**Determination of the pressure at which AlInAs2 (P-3m1) attains a target volume per atom**

The pressure at which the volume per atom of AlInAs2 (P-3m1) reaches 25.2 Å³, within 0.1 Å³, was sought by calculations at the rVV10 level with the unnamed code. Calculations can be performed only at the following settings: 0, 1, 2 and 3 GPa.

At 0 GPa, a value of 26.4 Å³ was obtained in the first run. A value that is too high has been obtained up to this point. Since pressure lowers the volume per atom, the setting 2 GPa is selected next, and the result is 25.2 Å³. The tolerance is met, and the search is concluded with two runs in total.